## Searching films that contain tin for a target work function

Using LDA in VASP 6.6.1, we go through 13 films that contain tin one by one, looking for a work function of 4.02 eV within 0.03 eV. For each candidate, the mean nearest-neighbour distance from earlier calculations is as follows.

```
candidate        crystal structure                     film  mean nearest-neighbour distance (Å)
Ti3Sn(0001)               P6_3/mmc                    9.4 Å                                 2.74
Pd2GeSn(100)                Pmn2_1                    5.4 Å                                 2.49
Mg2Sn(10-10)                 P-62m                    9.7 Å                                 3.03
ZnSnSb2(110)                 I-42d                    6.6 Å                                 2.65
AgAuSnPb(10-10)                  –   7 Å, Pb at the surface                                 2.75
PtSn4(001)                    Ccce                   12.7 Å                                 2.68
Mg3Zn3Sn2(0001)                  –  10 Å, Zn at the surface                                 2.82
MgSn(100)                     Pmmn                   10.6 Å                                 2.90
Ag3Sn(100)                    Pmmn                    7.1 Å                                 2.88
Mg2AgSn3(100)                    –  11 Å, Ag at the surface                                 2.81
AuSn2(111)                fluorite                   11.5 Å                                 2.84
NiSnSb2(11-20)                 R3m                    6.3 Å                                 2.56
Ni3Sn4(001)                   C2/m                    5.0 Å                                 2.51
```

Among films that contain tin, a larger mean nearest-neighbour distance has mostly gone with a smaller work function in earlier results. We use that to guide the choice.

The search begins with PtSn4(001). Its work function is 4.50 eV.

The value lies above the target, and Ag3Sn(100), whose mean nearest-neighbour distance of 2.88 Å is larger, is tried next. The result is 4.77 eV.

With Ag3Sn(100), the result went the wrong way despite the rule of thumb. The mean nearest-neighbour distance is not the whole story, but we continue. Being too high, this points towards a larger mean nearest-neighbour distance. The candidate Mg2Sn(10-10), with a mean nearest-neighbour distance of 3.03 Å, gives 4.01 eV.

This is the crystal we were looking for, so the search stops here.